This section determines the biaxial strain in the (100) plane for which HgCdTe2 (P-4m2) attains a density of 6.781 g/cm³, to within 0.007 g/cm³, using SevenNet-0+D3(BJ) calculations in SevenNet. Runs can be carried out only at -1, 0, +1 and +2 %, so the answer has to be found among these settings.

The initial run is made at +1 % and gives 6.682 g/cm³.

Stretching a crystal usually lowers its density, as is known from physics. With the current value too low, this fixes the side on which the next setting lies, and −1 % was therefore run. Its result was 6.784 g/cm³.

With this result the target of 6.781 g/cm³ is met within the tolerance, and the search ends.

If the results are interpolated, the setting for exactly 6.781 g/cm³ comes out at roughly −0.94 %.